The task is to find, among 10 films with (110) faces, a crystal with a surface energy of 0.50 J/m², give or take 0.07 J/m². Calculations with PET-MAD-S 1.6, carried out in UPET, are made for one candidate after another.

Each candidate's mean nearest-neighbour distance is available from earlier calculations, and the table that follows sets these values side by side.

```
candidate      crystal structure    film  mean nearest-neighbour distance (Å)
Pb5Te4Se(110)             I4/mmm  12.8 Å                               3.0055
CuI(110)             zinc blende   6.3 Å                               2.5387
Al2O3(110)                  C2/m   5.7 Å                               1.7833
CoSi2(110)              fluorite   5.6 Å                               2.2727
K(110)                       bcc  18.7 Å                               4.6001
LaAu(110)              CsCl type   5.3 Å                               3.0213
TiTa2C3(110)              I4/mmm   8.8 Å                               2.1236
LiCdAs(110)         half-Heusler  11.2 Å                               2.6694
VWGe4(110)                  C2/m  12.2 Å                               2.6227
WSi2(110)                 I4/mmm  20.4 Å                               2.5549
```

The choice of candidates is guided by what earlier results show for films with (110) faces, namely that those with a larger mean nearest-neighbour distance mostly have a lower surface energy. For the first candidate, TiTa2C3(110), the surface energy is found to be 1.65 J/m². Being above the target, the result points toward a larger mean nearest-neighbour distance, so we calculate LaAu(110) (3.0213 Å) and find 0.78 J/m². That result is too high, so a crystal with a larger mean nearest-neighbour distance comes next: K(110), whose mean nearest-neighbour distance is 4.6001 Å. It gives 0.11 J/m². At this point the search comes to an end without finding the crystal it was after. Both the guiding rule and the earlier results indicate a mean nearest-neighbour distance between 3.0213 Å and 4.6001 Å, but among the candidates not yet tried there is none whose mean nearest-neighbour distance lies between these bounds. The closest of the computed values was that of LaAu(110), namely 0.78 J/m².